## Density across crystals that contain germanium: a screening study

Using HSE06 in the unnamed plane-wave code, candidates from 12 crystals that contain germanium are calculated one after another to find a density of 6.52 g/cm³, within 0.30 g/cm³. For every candidate, the known mean atomic mass is given in the following table.

```
candidate   structure  mean atomic mass (u)
GeSnP2          I-42d                  63.3
PtGe2        fluorite                 113.4
MgBeGe2As4        I-4                  59.8
VRuGe           P-6m2                  74.9
PdIrGe2        P2_1/c                 111.0
Zn2GeSnO6          R3                  41.8
GeSnAs2         I-42d                  85.3
Ir3Ge          I4/mcm                 162.3
Cu2GeSe2S      Cmc2_1                  65.0
Cu3Ge          I4/mmm                  65.8
MnNi4Ge3        Im-3m                  63.4
SrCuAuGe2       I-4m2                  98.7
```

In earlier results for crystals that contain germanium, the density is mostly higher where the mean atomic mass is higher. This is used to choose the next candidate.

First in line is Cu3Ge, whose density is 8.57 g/cm³. This is too high, so a crystal with a lower mean atomic mass is next: Zn2GeSnO6, with 41.8 u. It gives 6.53 g/cm³. Here the search stops, since this crystal meets the target within the tolerance.